At which strain along [001] under uniaxial stress does the transverse strain of MnAlFeSb (P2_1) reach 0.340 %, within 0.070 %? Calculations with PBE in VASP 6.6.1 answer this. The choice of setting is restricted to -3, -1.5, +1.5 and +3 %.

A first run at +3 % yields -0.635 %. So far the value is too low, and a crystal that is stretched in one direction usually shrinks across it. This points to +1.5 %, which gives -0.337 %. A straight line through the last two runs reaches the target at about -1.9 %. The nearest available setting, -1.5 %, gives 0.383 %. The result is within the tolerance, so the search stops here, after three runs.